Which biaxial strain in the (001) plane gives Ti2CdPb (Pmmm) the strain normal to the plane I want

This page records a search for the biaxial strain in the (001) plane that brings the strain normal to the plane of Ti2CdPb (Pmmm) to -0.552 % (tolerance 0.100 %), using PBEsol in VASP 6.6.1. Runs are possible at -1.5, -0.75, +0.75 and +1.5 % and at no other settings.

At -1.5 % the result is 1.184 %. The result so far is too high. Since a crystal that is stretched in a plane usually gets thinner across it, I moved to -0.75 %, which gives 0.567 %. From a linear estimate over the last two runs, the target should be near +0.61 %. The nearest setting I can use is +0.75 %: -0.532 %. This meets the target of -0.552 % within the tolerance, and I stopped after three runs.